For GaRu2Bi (P2_1), the uniaxial stress depends on strain along [100] under uniaxial stress. The aim is a value of −0.9 GPa, within 0.2 GPa. The calculations are done with PBEsol in VASP. The settings at which a calculation may be performed are restricted to -1.5, -0.75, +0.75 and +1.5 %.

Start at −1.5 %. The result is −1.9 GPa. So far the result was too low. It is known that more stretching needs more tensile stress. That pointed to −0.75 % as the next setting. The run gave −0.9 GPa. This result is within the tolerance. In total the search used two runs.